# Search of crystals of space group Imm2 that contain phosphorus for a given estimated Vickers hardness

SevenNet-l3i5 calculations in SevenNet 0.13.0, one candidate at a time, seek an estimated Vickers hardness of 3.68 GPa (within 0.10 GPa) among 11 crystals of space group Imm2 that contain phosphorus. Earlier calculations provide the bulk modulus of every candidate, listed below.

| candidate | bulk modulus (GPa) |
|---|---|
| Al5Sb2As2P | 61 |
| Ga5AsP4 | 70 |
| In8Sb6AsP | 41 |
| Al2Ga3AsP4 | 75 |
| In5Sb2As2P | 43 |
| AlB2P3 | 152 |
| AlGa2P2N | 87 |
| AlIn2P2N | 82 |
| In3As2P | 50 |
| Al3As2P | 75 |
| Al5AsP4 | 83 |

Among crystals of space group Imm2 that contain phosphorus, those with a higher bulk modulus have mostly had a higher estimated Vickers hardness in earlier results, and the choice of candidates follows this. Starting with Al5Sb2As2P gives 4.03 GPa. This is too high, so a crystal with a lower bulk modulus comes next: In3As2P, with 50 GPa. It gives 3.74 GPa. The value falls inside the tolerance, so the search stops with this crystal.